Among 10 antimony-doped crystals, one with a change in volume per atom of 4.0 % is sought. The tolerance is 0.1 %. Candidates are calculated one after another with PBE+D3(BJ) in the unnamed code. Previous calculations provide the distance to the site's neighbours of all candidates. The table below lists them.

| candidate | crystal structure | defect | mean distance to neighbours (Å) |
|---|---|---|---|
| NbW2MoSe8 | P3m1 | Sb-doped, cell of 48 atoms | 2.680 |
| TiSnSe2S2 | P3m1 | Sb-doped, cell of 24 atoms | 2.653 |
| Ge5Se3S7 | P3m1 | Sb-doped, cell of 60 atoms | 2.690 |
| NbWTeSe3 | P3m1 | Sb-doped, cell of 24 atoms | 2.850 |
| Ti2VSe2S4 | P3m1 | Sb-doped, cell of 36 atoms | 2.869 |
| TaW3Te2S6 | P3m1 | Sb-doped, cell of 36 atoms | 3.007 |
| GaIn3Te2Se2 | P3m1 | Sb-doped, cell of 32 atoms | 2.667 |
| WMo3Se3S5 | Cm | Sb-doped, cell of 24 atoms | 2.606 |
| MoSeS | P-6m2 | Sb-doped, cell of 24 atoms | 2.556 |
| SnSeS | P3m1 | Sb-doped, −1.2% biaxial strain in the (0001) plane, cell of 27 atoms | 2.918 |

The choice of candidates is guided by earlier results. For antimony-doped crystals, those with a larger distance to the site's neighbours mostly have a smaller change in volume per atom.

The search starts with Sb-doped Ge5Se3S7. The result is 1.0 %.

Too low a value calls for a smaller distance to the site's neighbours. The next candidate is Sb-doped MoSeS, at 2.556 Å. The result is 4.0 %.

The target of 4.0 % is reached within the tolerance. This crystal is the answer, found after two runs.